The aim is to find, among 12 crystals that contain cadmium, a crystal whose effective hole mass is 1.51 mₑ within 0.05 mₑ. We use r2SCAN in VASP and calculate one candidate at a time. Earlier calculations give the band gap for every candidate, as listed here.

| candidate | band gap (eV) |
|---|---|
| ZnCd2HgS4 (Cm) | 1.21 |
| Cd3PbS4 (R3m) | 1.73 |
| ZnCd3Te3Se (R3m) | 0.85 |
| CdCS3 (R-3c) | 0.92 |
| Zn4CdSe3S2 (R3m) | 1.79 |
| Cd5Se2S3 (Cm) | 1.25 |
| ZnCdHgSe3 (Cm) | 0.56 |
| Cd2SiGeO6 (P2_1/c) | 2.61 |
| Cd2SeS (P-4m2) | 1.21 |
| Sc2Cd3SnO8 (Cm) | 1.49 |
| GaCd2AgS4 (Pmn2_1) | 1.56 |
| CdHgS2 (P-4m2) | 0.61 |

In earlier results for crystals that contain cadmium, a larger band gap usually came with a larger effective hole mass. The search makes use of this.

First we calculate GaCd2AgS4 and obtain 0.52 mₑ. We need a higher value, so we choose Zn4CdSe3S2 with its larger band gap of 1.79 eV. It gives 0.32 mₑ. With Zn4CdSe3S2, we moved away from the target, which the rule of thumb did not predict. The band gap alone does not decide the outcome. The search continues. Since the value is too low, we move to Cd2SiGeO6, which has a larger band gap (2.61 eV). The result is 1.54 mₑ. This is the crystal we were after, which ends the search after three runs.